**Which of the films with (100) faces that contain oxygen reaches the wanted electron affinity**

Which of 10 films with (100) faces that contain oxygen has an electron affinity of 4.4 eV, within 0.1 eV? The candidates were calculated one at a time with PBE in Quantum ESPRESSO to answer this. Each structure entered these calculations after a prior relaxation with PBEsol.

Known from earlier work, the band gap of each candidate appears in the table below.

| candidate | crystal structure | film | band gap (eV) |
|---|---|---|---|
| BaSeO3(100) | P2_1/m | 8.9 Å | 4.037 |
| K2HgO2(100) | I4/mmm | 7.8 Å | 1.273 |
| HfO2(100) | I4_1/amd | 7.9 Å | 4.383 |
| Bi2Se2O(100) | P4/nmm | 8.1 Å | 0.804 |
| NbCoO4(100) | C2/m | 11.5 Å | 0.155 |
| ZrGeO4(100) | I-4m2 | 5.7 Å | 2.701 |
| AlPO4(100) | I-4 | 10.1 Å | 3.958 |
| TaAlO4(100) | C2/m | 11.6 Å | 4.030 |
| GaPO4(100) | I-4 | 9.9 Å | 3.333 |
| Mg2SiSnO6(100) | – | 10 Å, Sn at the surface | 2.464 |

For films with (100) faces that contain oxygen, previous results indicate that the electron affinity is mostly smaller when the band gap is larger, and the search made use of this.

The first candidate is K2HgO2(100), whose electron affinity comes out as 1.5 eV.

The value is too low, which points to a crystal with a smaller band gap, and NbCoO4(100), whose band gap is 0.155 eV, yields 6.7 eV.

A straight line through the last two results puts the target at a band gap of about 0.649 eV. Of the candidates left, Bi2Se2O(100) comes nearest, at 0.804 eV, and it gives 4.4 eV.

With a result of 4.4 eV, Bi2Se2O(100) meets the target of 4.4 eV, and the search ends after three runs.